This section determines the strain along [11-20] under uniaxial stress at which the transverse strain of Si3Sn (P3m1) reaches 0.182 %, within 0.040 %. The answer is obtained from LDA calculations in VASP 6.6.1. The available runs are restricted to the settings -1.6, -0.8, +0.8 and +1.6 %.

Starting at +0.8 %, the calculation returns -0.207 %. The last value was too low. Because a crystal that is stretched in one direction usually shrinks across it, the search continued at -0.8 %, where the value is 0.191 %. This meets the target within the tolerance, and the search is concluded. From interpolation between the runs, exactly 0.182 % corresponds to a setting of about -0.764 %.